## Finding the pressure that gives Sc3AlInN5 (R3m) a wanted volume per atom

The aim is to find the pressure at which Sc3AlInN5 (R3m) has a volume per atom of 10.799 Å³, to within 0.010 Å³. Runs are made with PBEsol in VASP 6.6.1. Only the following settings can be run: 0, 2, 4 and 6 GPa.

We start at 0 GPa and obtain 10.906 Å³. Current value: too high. Because pressure lowers the volume per atom, the search moves toward 4 GPa. Result: 10.711 Å³.

Drawing a straight line through the last two points puts the target near 2.2 GPa. We run at 2 GPa, the closest setting, and get 10.806 Å³. The result falls within the tolerance. No further runs are needed.